The question is at which biaxial strain in the (001) plane the mean nearest-neighbour distance of KCl (rock salt) equals 3.20 Å, to within 0.01 Å. It is answered by MACE-MPA-0 calculations carried out in MACE. Runs are available only at the following settings: -3.6, -2.4, -1.2 and 0 %.

Starting at -1.2 %, the result is 3.16 Å. As stretching a crystal usually moves its atoms apart, a value that is too low indicates on which side to continue. The next run uses 0 % and yields 3.20 Å. The tolerance is met. No further runs are made.